This brief records a search among 11 crystals that contain tantalum for a formation energy of -1.39 eV/atom (tolerance 0.05 eV/atom). Each candidate is calculated in turn with UPET 0.3.1 at the PET-MAD-S 1.6 level. Earlier calculations provide the mean nearest-neighbour distance for every candidate, as given in the following table.

```
candidate   structure  mean nearest-neighbour distance (Å)
TaWSi4           C2/m                               2.6254
Ta2Ru          I4/mmm                               2.7666
TaNbP2         P4/mmm                               2.5324
Ta3NbN4          Imm2                               2.2136
Hf2Ta4WC7          Cm                               2.2211
TaMo2          I4/mmm                               2.7426
Ta4CN            P312                               2.1605
TaNb6          I4/mmm                               2.8696
Ti2TaNbN4        P2/m                               2.1332
Ta2Si2Ge3C       Cmm2                               2.2374
TaNb2CN2        P-6m2                               2.2261
```

Among crystals that contain tantalum, a larger mean nearest-neighbour distance has in earlier results mostly gone together with a higher formation energy. The search makes use of this tendency.

TaNb6 is calculated first. Its formation energy is 0.00 eV/atom. The value lies above the target. Moving to a smaller mean nearest-neighbour distance, the next choice is Ta3NbN4 (mean nearest-neighbour distance: 2.2136 Å), with the result -1.36 eV/atom. With this result inside the tolerance, the crystal is identified and the search stops.